We want to know the biaxial strain in the (001) plane for which the density of NbWMoSi6 (Fmm2) comes to 7.633 g/cm³ within 0.030 g/cm³. Calculations with PET-MAD-S 1.6, carried out in UPET, will tell us. The calculations in this exercise can only be run at the following settings: -2.4, -1.2, 0, +1.2 and +2.4 %.

Our first run is at 0 %, and it comes out at 7.304 g/cm³. Our current result is too low, and we know that stretching a crystal usually lowers its density. This tells us which side of the range to search, and the next run, with -1.2 %, gives 7.454 g/cm³. The linear estimate based on the last two runs is about -2.6 %. Since -2.4 % is the nearest setting we have, we run there and find 7.615 g/cm³. This result is within the tolerance, which completes the search.